**Tuning the ionisation energy of HfSe2 (single layer) by share of Se replaced by S**

For HfSe2 (single layer), the share of Se replaced by S is varied until the ionisation energy comes within 0.040 eV of 5.835 eV, with each setting calculated in VASP 6.6.1 at the PBEsol level. Runs are restricted to the settings 0, 25, 62.5, 87.5 and 100 %.

At 0 %, a value of 5.463 eV is obtained in the first run. Because the first run was placed at the end of the available range and its value was too low, the search is restricted to the settings on one side. The next run uses 62.5 %, and 5.829 eV is obtained. With this result inside the tolerance, the search is complete after two runs.